# Matching a given substitution energy among yttrium-doped crystals that contain oxygen

The aim is to find which of 9 yttrium-doped crystals that contain oxygen has a substitution energy of 2.94 eV, within 0.08 eV. The substitution energy is calculated for one candidate at a time with SevenNet-l3i5 in SevenNet. For each candidate, the change in volume per atom has been determined in earlier calculations:

```
candidate  crystal structure                                                               defect  change in volume (%)
Ba2TiNbO6             P4/mmm                                            Y-doped, cell of 30 atoms                -0.568
ZrO2                I4_1/amd                                            Y-doped, cell of 30 atoms                 2.203
La2O3                   Ia-3                                            Y-doped, cell of 40 atoms                -1.121
Ta2O5                   Cmmm                                            Y-doped, cell of 28 atoms                 3.222
ZrHfGe2O8               P422                                            Y-doped, cell of 48 atoms                 1.301
LaAlO3                  R-3c                                            Y-doped, cell of 40 atoms                -0.635
HfNb3O6                  R-3                                            Y-doped, cell of 40 atoms                 1.493
Sr2ZrTiO6               I4/m                                            Y-doped, cell of 40 atoms                 1.560
MgZnO2                  P3m1  Y-doped, −1.5% biaxial strain in the (0001) plane, cell of 36 atoms                 1.562
```

Earlier results for yttrium-doped crystals that contain oxygen show that a larger change in volume per atom mostly goes with a higher substitution energy. This tendency guided the choice of candidates.

1. The first calculation, for Y-doped MgZnO2, yields a substitution energy of -0.32 eV.
2. This result is too low, so a crystal with a larger change in volume per atom is taken next: Y-doped Ta2O5, with 3.222 %. It gives 2.88 eV.

As the result lies within the tolerance, the search ended with this crystal.